Among 11 crystals that contain lutetium, the aim was to find one with a minimum direct gap of 5.76 eV, within 0.07 eV. Each candidate was calculated separately with PBE0@PBE in GPAW. Before these calculations, all structures had been relaxed with PBE. The following table lists the candidates with their mean atomic mass, which did not need to be calculated.

| candidate | structure | mean atomic mass (u) |
|---|---|---|
| LuTaO4 | P-4m2 | 70.0 |
| LaLuAl2O6 | Pmma | 46.4 |
| NaLuO2 | R-3m | 57.5 |
| LuAlSe3 | C2/m | 87.8 |
| NaLuS2 | R-3m | 65.5 |
| LuYSi2O7 | C2 | 39.3 |
| RbLuO2 | R-3m | 73.1 |
| LuAlO3 | C2/m | 50.0 |
| LuNbO4 | P2_1 | 55.3 |
| Lu2O3 | R-3 | 79.6 |
| LuGaO3 | P6_3/mmc | 58.5 |

The choice was guided by earlier results for crystals that contain lutetium, in which a higher mean atomic mass was mostly found together with a smaller minimum direct gap.

For the first candidate, LuTaO4, the minimum direct gap was 5.64 eV.

Since the result was below the target, I moved to a lower mean atomic mass and took NaLuS2 (65.5 u). This gave 5.15 eV.

The result for NaLuS2 moved away from the target, against the rule of thumb, which showed that the mean atomic mass was not all that mattered. The search continued. To bring the value up, a candidate with a lower mean atomic mass was needed. The choice was LuGaO3, at 58.5 u, and its result was 5.03 eV.

Against the rule of thumb, LuGaO3 took the result further from the target. The mean atomic mass was clearly not the only thing that counted, and the search went on. To bring the value up, a candidate with a lower mean atomic mass was needed. The choice was LuAlO3, at 50.0 u, and its result was 6.78 eV.

The last two results, joined by a straight line, pointed to a mean atomic mass of about 55.0 u. The next candidate was therefore LuNbO4, with 55.3 u, and it gave 5.78 eV.

The result was within the tolerance, so this crystal was the one looked for.